## Finding the share of Ti replaced by Zr that gives HfTiO (P2/m) a chosen lattice parameter b

For HfTiO (P2/m), we need the share of Ti replaced by Zr at which its lattice parameter b comes to 3.1275 Å within 0.0070 Å. We find it with r2SCAN runs in VASP. Only the settings 0, 25, 50, 75 and 100 % are available for runs.

We start at 100 % and obtain 3.2330 Å.

Since the opening run used a limiting setting and its value was too high, only one side is left to try. Running 75 % next gives 3.1968 Å.

Drawing a straight line through the last two points puts the target near 27 %. We run the closest available setting, 25 %, and get 3.1278 Å.

The target of 3.1275 Å is thus met within the tolerance after three runs.